For 15 crystals of space group P2_1/m, MACE-MPA-0 calculations in MACE determine the density one crystal at a time until one matches 3.71 g/cm³ within 0.40 g/cm³. We already know the mean atomic mass of every candidate, as the following table shows.

```
candidate   mean atomic mass (u)
Cu2AgSn                       88
Ti2NiIrSi2                    67
Na2SiSnCO7                    26
Ta2NiPtSi2                   112
Pt2SiGe                      123
NbW                          138
ZrSi2N4                       29
HfTiSi2                       71
LaYO3                         55
ZrHfCN                        74
BiSb                         165
Nb2Cr2CN                      53
Ge3Sn                         84
SiGeSn2                       85
YHO2                          30
```

For crystals of space group P2_1/m, earlier results link a higher mean atomic mass to a higher density in most cases, and the choice of the next candidate follows this trend.

We start with SiGeSn2, whose density comes out as 5.00 g/cm³. That is too high, so the next candidate has a lower mean atomic mass: HfTiSi2, at 71 u. It gives 7.32 g/cm³. The rule of thumb fails for HfTiSi2, whose result moves away from the target. Other factors besides the mean atomic mass matter. To bring the value down, the next candidate is Na2SiSnCO7, with a lower mean atomic mass of 26 u. It gives 3.16 g/cm³. A linear estimate from the last two results places the target near a mean atomic mass of 32 u. The closest remaining candidate is YHO2, at 30 u, which yields 4.46 g/cm³. To bring the value down, the next candidate is ZrSi2N4, with a lower mean atomic mass of 29 u. It gives 3.83 g/cm³. The result falls within the tolerance of the target, so this crystal is the one sought, found after five runs.